## Worked exercise: searching crystals that contain phosphorus for a given minimum optical phonon frequency

Calculations with PET-OMat-S in UPET 0.3.1, one candidate at a time, are used to find which of 13 crystals that contain phosphorus has a minimum optical phonon frequency of 44.33 cm⁻¹, within 5.00 cm⁻¹. From earlier calculations we already know the bulk modulus of every candidate. These values are collected in the following table.

```
candidate,bulk modulus (GPa)
TaW2MoP4 (Amm2),213.04
TaCrP8 (C2),114.91
Mn3Co3AsP2 (P-6),161.75
CrFeBP (Pmn2_1),225.11
Cu2SiSnP4 (I-4),79.94
Ga5Sb4P (R3m),47.83
Ga5InP6 (P3m1),71.89
In2SbP (C222),54.63
NiAgPI (R3m),59.98
Al2In5Sb2P5 (R3m),54.10
GaIn3P4 (P-43m),62.60
Ga3As2P (Imm2),63.80
TaGaCd2P4 (Pmm2),62.43
```

For crystals that contain phosphorus, earlier results suggest that the minimum optical phonon frequency tends to be higher when the bulk modulus is higher. We let this guide the search.

We start with Ga3As2P. The calculation gives 74.93 cm⁻¹.

This is too high, so we turn to a crystal with a lower bulk modulus: Ga5Sb4P, with 47.83 GPa. It gives 33.57 cm⁻¹.

Drawing a straight line through the last two points, we expect the target near a bulk modulus of 51.98 GPa. The closest remaining candidate is Al2In5Sb2P5, at 54.10 GPa, which yields 25.70 cm⁻¹.

Here the guide fails, since Al2In5Sb2P5 moved away from the target. The bulk modulus is only part of the story, so we keep searching. We are below the target, so we move to GaIn3P4, with a higher bulk modulus of 62.60 GPa. Its result is 63.56 cm⁻¹.

The result is above the target. The next candidate should have a lower bulk modulus, so we take In2SbP (54.63 GPa) and obtain 23.21 cm⁻¹.

The value falls short, which points to a crystal with a higher bulk modulus. For TaGaCd2P4 (bulk modulus 62.43 GPa) the calculation yields 40.27 cm⁻¹.

That matches the target of 44.33 cm⁻¹, and the search is complete.